### Adjusting biaxial strain in the (010) plane to reach a specified density in TiO2 (Pbcn)

Which biaxial strain in the (010) plane gives TiO2 (Pbcn) a density of 4.274 g/cm³, to within 0.010 g/cm³? This is determined by calculations with PBE in VASP 6.6.1. No settings other than -3, -1.5, 0, +1.5 and +3 % can be run.

The search begins at −3 %, which gives 4.332 g/cm³. Because stretching a crystal usually lowers its density, a value that is too high calls for a move toward 0 %. That run gives 4.211 g/cm³. From the last two runs, a linear estimate gives roughly −1.6 %. The closest setting that can be used is −1.5 %. It yields 4.272 g/cm³. This is within the tolerance, and the search ends after three runs.